The task is to determine the biaxial strain in the (0001) plane that brings the mean nearest-neighbour distance of Cu3TeSe2 (P3m1) to 2.442 Å, allowing a deviation of 0.001 Å. Each run is a PBEsol calculation in Quantum ESPRESSO 7.5. Consider only 0, +1, +2 and +3 %, since runs at any other setting are not possible here.

We begin at +3 % and obtain 2.453 Å. The value so far is too high. Since stretching a crystal usually moves its atoms apart, the next setting is +1 %. It gives 2.433 Å. A straight line through the last two runs reaches the target at about +1.9 %. The nearest available setting is +2 %, which gives 2.442 Å. The value is accepted. In total, three runs were made.